The question here is at which biaxial strain in the (11-20) plane the mean nearest-neighbour distance of GeSn (P-6m2) reaches 2.6279 Å, within 0.0020 Å. We answer it with PET-OMat-S calculations in UPET. The settings available for a run are 0, +1, +2 and +3 %, and nothing in between.

At 0 %, the first calculation comes out at 2.6018 Å. We know that stretching a crystal usually moves its atoms apart. With the current value too low, the workflow steps to +1 % and obtains 2.6146 Å. Drawing a straight line through the last two points puts the target near +2.0 %. We run at +2 %, the closest setting we can use, and get 2.6276 Å. This meets the target within the tolerance. The search took three runs in total.